Matching a wanted Young's modulus within crystals of space group Pm that contain tin

The question is which of 15 crystals of space group Pm that contain tin has a Young's modulus of 49 GPa, within 4 GPa. I calculated the Young's modulus one candidate at a time with PET-OMat-S in UPET.

The table below lists the mean nearest-neighbour distance of every candidate, as known from earlier calculations.

| candidate | mean nearest-neighbour distance (Å) |
|---|---|
| Si7Sn | 2.3903 |
| Sr4Ca4Ge3Sn | 3.1720 |
| Sn6Pb2Te2Se5S | 2.8026 |
| NiCu5Sn2 | 2.6013 |
| Si4GeSn2C5 | 1.9725 |
| SiGeSn4N8 | 1.9067 |
| ZrSi2GeSn2N8 | 1.8562 |
| Co3Mo3Si2GeSn | 2.3590 |
| CuAg3Pd2Sn2 | 2.8056 |
| Nb3Co3Si2GeSn | 2.3960 |
| Cu3Au3Sn2 | 2.7087 |
| Co3PtSi2Sn2 | 2.3590 |
| SiGeSnN4 | 1.8171 |
| Nb3Ir3Si2GeSn | 2.5008 |
| Ni2Pd2Si3Sn | 2.3739 |

For crystals of space group Pm that contain tin, earlier results show that those with a larger mean nearest-neighbour distance mostly have a lower Young's modulus, so I used that to guide the choice.

I began with Nb3Ir3Si2GeSn. Its Young's modulus comes out at 96 GPa. With the value too high, the next candidate is CuAg3Pd2Sn2, with a larger mean nearest-neighbour distance (2.8056 Å). It yields 56 GPa. Since the value is too high, the next choice is Sr4Ca4Ge3Sn, whose mean nearest-neighbour distance is larger at 3.1720 Å. The result is 48 GPa. That matches 49 GPa, so this is the crystal I was after, found in three runs.